Among 8 crystals with the antifluorite structure, we seek one with a minimum optical phonon frequency of 230.20 cm⁻¹, allowing a deviation of 8.00 cm⁻¹. Each candidate is calculated separately with PET-MAD-S 1.6, using UPET. The following table lists the candidates together with their mean nearest-neighbour distance, which earlier calculations had already provided.

```
candidate  mean nearest-neighbour distance (Å)
Rb2Se                                     3.48
Hf2Pd                                     2.77
Li2O                                      1.98
Li2S                                      2.46
Al2Au                                     2.61
Li2Se                                     2.59
Li2Te                                     2.81
Zn2Ge                                     2.59
```

Among crystals with the antifluorite structure, earlier results indicate that a larger mean nearest-neighbour distance mostly goes with a lower minimum optical phonon frequency, so the search was steered by the mean nearest-neighbour distance of each candidate.

A first calculation, for Li2S, returns 331.44 cm⁻¹. The result is too high. A crystal with a larger mean nearest-neighbour distance is chosen next, namely Li2Te, with 2.81 Å, and the calculation gives 247.86 cm⁻¹. To bring the value down, the search turns to Rb2Se, which has a larger mean nearest-neighbour distance of 3.48 Å. Its result is 75.87 cm⁻¹. For this search, the expected mean nearest-neighbour distance lay between 2.81 Å and 3.48 Å, as indicated by the results so far and by the rule used to choose candidates. Since no untried candidate has a mean nearest-neighbour distance in that window, the search was ended there. The closest value came from Li2Te, at 247.86 cm⁻¹.